### Volume per atom of Ta2Co3IrRu2 (C2/m) as a function of biaxial strain in the (001) plane, and where it meets the target

The task was to find, by calculation with PET-MAD-S 1.6 in UPET 0.3.1, the biaxial strain in the (001) plane at which Ta2Co3IrRu2 (C2/m) has a volume per atom of 13.553 Å³ within 0.030 Å³. I should say that runs are possible at -1.5, -0.75, 0, +0.75 and +1.5 % and at nothing in between.

Starting at 0 %, the result was 13.385 Å³.

The value so far is too low. Since stretching a crystal usually gives it more volume, the next setting belongs on the side that corrects this, so I tried +0.75 %, which gives 13.537 Å³. This result is close enough to 13.553 Å³, so no further runs are needed. The search took two runs in total.